This entry documents a search for the pressure at which W2MoSi6 (C222) attains a lattice parameter c of 6.47 Å (tolerance 0.01 Å), using PET-OMat-S+D3(BJ) in UPET. The search is restricted to the computed settings, namely 0, 2.5, 5 and 10 GPa.

A first calculation at 5 GPa gives 6.51 Å. As pressure usually shortens the lattice parameters, and the value obtained so far was too high, the search continued with 10 GPa. The result was 6.47 Å. This value lies within the tolerance of the target, and the search stops after two runs.